For 13 crystals that contain sulfur, the task is to find one whose density equals 1.99 g/cm³ within 0.10 g/cm³, by calculating the density of single candidates in VASP 6.6.1 with PBE. The mean atomic mass of each candidate is already known and is listed below.

```
candidate,mean atomic mass (u)
BeCd3S4 (F-43m),59
CrSiS (R3m),37
SnS4 (Im-3m),49
Sn4SeS3 (P4/mmm),81
Cu2BiS2 (I4/mmm),80
NaPS (P4_2/mmc),29
ZnCd2Te2S (P4/mmm),96
In2S (P-6m2),87
Mg3S2 (R-3m),27
Ca2S3 (R-3m),35
Ga2SiS (P2/m),50
Zn3CuS4 (P-43m),48
Mg5CdS6 (P4/mmm),36
```

Among crystals that contain sulfur, a higher mean atomic mass has mostly been found together with a higher density in earlier results, and the search is guided accordingly.

A first calculation for Sn4SeS3 gave a density of 5.24 g/cm³. To bring the value down, the search moved to a lower mean atomic mass: NaPS, with 29 u, gave 2.36 g/cm³. As the last result is too high, Mg3S2, with a lower mean atomic mass (27 u), was calculated next and gave 2.00 g/cm³. The value falls within the tolerance, so the search was stopped at this crystal.